# Finding the strain along [110] under uniaxial stress that gives GaAs (zinc blende) a chosen mean nearest-neighbour distance

Here we search for the strain along [110] under uniaxial stress that brings the mean nearest-neighbour distance of GaAs (zinc blende) to 2.4336 Å, to within 0.0010 Å. Each trial is a calculation with PBEsol in Quantum ESPRESSO. Only -2.4, -1.2, 0, +1.2 and +2.4 % are available as settings for the runs, and any answer must be chosen from among them.

Our first calculation, at 0 %, yields 2.4526 Å. Because the current value is too high, we need to push it the other way. Here a basic physical fact helps: stretching a crystal usually moves its atoms apart. Following it, we choose -1.2 % and obtain 2.4429 Å. If we draw a straight line through the two most recent results, it meets the target near -2.4 %. We therefore run at -2.4 %, the closest available setting, and get 2.4337 Å. This is close enough to 2.4336 Å to count as a match, so no further runs are needed. In total we made three runs.